A chosen shear modulus sought among crystals of four elements

Target: a shear modulus of 42.30 GPa within 3.00 GPa, among 13 crystals of four elements. Each candidate is calculated in turn with PBE in VASP. From previous calculations, the candidates have the following volumes per atom:

```
candidate           volume per atom (Å³)
Sr2Li2AsP (Pmm2)                    23.5
B4Sb2AsP (P-42m)                    15.5
Zn4Te2SeS (P3m1)                    25.7
SiGeSn2O8 (Cmm2)                    10.7
ZnHgTeS (P-4m2)                     28.0
Hf2SiSnO8 (P2)                      11.1
ZrTiPd2Sn2 (P-4m2)                  20.9
Li3Al2GaO6 (P31m)                   10.6
Al4Sb2AsP (Cm)                      25.9
ScInGe2O7 (C2)                      13.2
Sr2MgWO6 (Fm-3m)                    12.8
GaInSbAs (Pmm2)                     29.8
Al2Ga4As3P3 (P3m1)                  22.2
```

Earlier results for crystals of four elements show that a larger volume per atom mostly goes with a lower shear modulus. This guides the choice of candidates.

1. Starting with Al4Sb2AsP: shear modulus 34.90 GPa.
2. Below the target, so a smaller volume per atom is tried next. Zn4Te2SeS, at 25.7 Å³, gives 23.90 GPa.
3. Contrary to the rule of thumb, Zn4Te2SeS moved the result away from the target. Something besides volume per atom matters here. The search goes on. Since the result falls short, the next pick has a smaller volume per atom: Al2Ga4As3P3 at 22.2 Å³, yielding 43.91 GPa.

Match found after three runs: this crystal meets 42.30 GPa within tolerance.